Target for this search: a density of 3.1 g/cm³, within 0.4 g/cm³, among 13 crystals of two elements. The candidates are calculated one by one with LDA in VASP. The following table gives the known mean atomic mass of each candidate.

\begin{tabular}{lrr}
\hline
candidate & structure & mean atomic mass (u) \\
\hline
ReW & CsCl type & 185.03 \\
Ti2N & rutile & 36.58 \\
Si5Sn & Imm2 & 43.19 \\
PbC & R-3m & 109.61 \\
TiAl & CsCl type & 37.42 \\
LiCl & rock salt & 21.20 \\
BaSe2 & C2/c & 98.42 \\
Bi2Te3 & R3m & 160.15 \\
Sn3N4 & P31c & 58.88 \\
W2Si3 & I4/mmm & 90.39 \\
Ni2W & Cmcm & 100.41 \\
TiO2 & P4\_2/mnm & 26.62 \\
SiGe7 & P-43m & 67.06 \\
\hline
\end{tabular}

The choice is guided by a trend seen in earlier results for crystals of two elements: where the mean atomic mass is higher, the density is mostly higher as well.

1. For PbC, the first candidate, the calculation gave 9.0 g/cm³.
2. As the value is too high, the search moved to a lower mean atomic mass, choosing Si5Sn (43.19 u). The calculation gave 3.3 g/cm³.

This identifies the crystal in question, and no further candidates were examined.